# Search among crystals that contain bromine for a given effective electron mass

Target: an effective electron mass of 0.143 mₑ, within 0.020 mₑ, among 13 crystals that contain bromine. Each candidate is calculated separately with PBE in CP2K. The calculations used structures previously relaxed with PBEsol.

Table: band gap of the candidates, from earlier calculations.

```
candidate	band gap (eV)
Cs2GePbIBr5 (I4mm)	0.8
Rb3Ge3I6Br2Cl (Cm)	0.4
BaBrF (P4/nmm)	5.4
Cs2GePbI4Br2 (I4/mmm)	0.5
Cs12Br5Cl3O2 (R32)	2.2
Cs2Pb2Br3Cl3 (Pmmm)	1.4
NaBr (rock salt)	4.2
BaSrBrN (R3m)	1.5
RbInBrCl (P4mm)	2.6
Rb6BrCl5 (Cmmm)	4.6
Ba2IBrF2 (P2_1/m)	4.6
CsRbPb2Br6 (P4/mmm)	1.7
CsPbIBr2 (Amm2)	1.6
```

In earlier results for crystals that contain bromine, band gap and effective electron mass mostly rise together, with a larger band gap corresponding to a larger effective electron mass. Candidates are chosen accordingly.

1. Starting with NaBr gives 0.315 mₑ.
2. Too high. Moving to a smaller band gap, RbInBrCl (2.6 eV) is calculated next and gives 0.325 mₑ.
3. With RbInBrCl the result moved away from the target. The dependence on band gap is only approximate, and further candidates are tried. Since the result exceeds the target, the search turns to Cs2GePbIBr5, whose band gap is smaller, at 0.8 eV. Its result is 0.156 mₑ.

This meets the target within the tolerance, and the search among the crystals ends here.